Finding the biaxial strain in the (100) plane that gives K4AgAuBi2 (C2/m) the wanted mean nearest-neighbour distance

The goal is a mean nearest-neighbour distance of 3.2285 Å for K4AgAuBi2 (C2/m), within 0.0008 Å. We change the biaxial strain in the (100) plane and calculate the mean nearest-neighbour distance with SevenNet-0, using SevenNet 0.13.0. Only the settings -1, -0.5, 0, +0.5 and +1 % can be used for the runs.

The search starts at +0.5 %, with a result of 3.2308 Å. With 0 % we get 3.2288 Å. We chose this setting because the last value was too high and stretching a crystal usually moves its atoms apart. The result is within the tolerance. The search is done.